Screening crystals that contain sulfur by transverse speed of sound

Which of the 9 crystals that contain sulfur has a transverse speed of sound of 2.1 km/s, within 0.1 km/s, is found by calculating candidates in turn with LDA in CP2K.

For each candidate, the volume per atom is already available from previous calculations:

```
candidate          volume per atom (Å³)
Cd3HgS4 (P-43m)                  24.488
AlInS3 (P6_3/mmc)                19.977
CaCdHg6S8 (P-42m)                25.272
TiSnS4 (Imma)                    20.357
GaInS2 (P4/mmm)                  19.297
CdHgTeS (Pmm2)                   28.898
Cd3SeS2 (I-4m2)                  25.412
TiSn3S8 (R-3m)                   21.393
CdHgS2 (P-4m2)                   24.577
```

For crystals that contain sulfur, earlier results indicate that the transverse speed of sound is mostly lower where the volume per atom is larger. The choice of candidates follows this trend. CdHgS2 is calculated first and gives 1.6 km/s. Too low, so a smaller volume per atom is chosen: TiSnS4, at 20.357 Å³. Result: 2.6 km/s. Linear estimate: volume per atom about 22.467 Å³. Nearest remaining candidate: TiSn3S8, 21.393 Å³. Result: 2.6 km/s. Since the value exceeds the target, we move to a larger volume per atom and take Cd3HgS4, whose volume per atom is 24.488 Å³. The result is 1.8 km/s. After four runs, the search stops here. The rule and the results so far place the volume per atom of the wanted crystal between 21.393 Å³ and 24.488 Å³. No untried candidate has a volume per atom in that range. The closest value came from Cd3HgS4, with 1.8 km/s.